Screening crystals that contain nickel by transverse speed of sound

The question is which of 11 crystals that contain nickel has a transverse speed of sound of 2.45 km/s, to within 0.02 km/s. The transverse speed of sound is calculated for one candidate at a time with LAMMPS at the EAM level.

For each candidate the volume per atom has been computed before, and the results are set out here.

| candidate | structure | volume per atom (Å³) |
|---|---|---|
| CoNiPd2 | Pmmm | 13.2 |
| Fe3CoNi6Pt2 | Pm | 11.4 |
| Fe2CoNi2 | Imm2 | 11.2 |
| Fe5Co4Ni | R-3m | 11.4 |
| NiAg3 | Cu3Au type | 15.9 |
| Co2Ni2Cu3Pd | Pmm2 | 11.9 |
| CoNiPt | P4/nmm | 12.0 |
| Fe2NiPd | P3m1 | 12.5 |
| Fe2Ni3Pd2Pt | Pmm2 | 12.5 |
| Fe3Co3Ni2 | P2/m | 11.3 |
| CoNiPt2 | Cm | 12.7 |

In earlier results for crystals that contain nickel, the volumes per atom and transverse speeds of sound have mostly moved in opposite directions, a larger volume per atom usually meaning a lower transverse speed of sound. The selection follows this pattern. For CoNiPd2, the first crystal calculated, the transverse speed of sound is 2.32 km/s. The value lies below the target, and Fe2NiPd, whose volume per atom of 12.5 Å³ is smaller, is tried next. The result is 2.12 km/s. Against expectation, Fe2NiPd lies further from the target than before, which shows that the volume per atom alone does not decide the outcome. We proceed with the search. The next candidate, Fe2CoNi2, has a smaller volume per atom, namely 11.2 Å³, since the last result was too low. Its value is 2.49 km/s. On a linear estimate from the last two results, the target corresponds to a volume per atom of roughly 11.3 Å³. The closest remaining candidate is Fe3Co3Ni2, at 11.3 Å³, which yields 2.45 km/s. This is the crystal that was looked for, and no further candidates need be examined.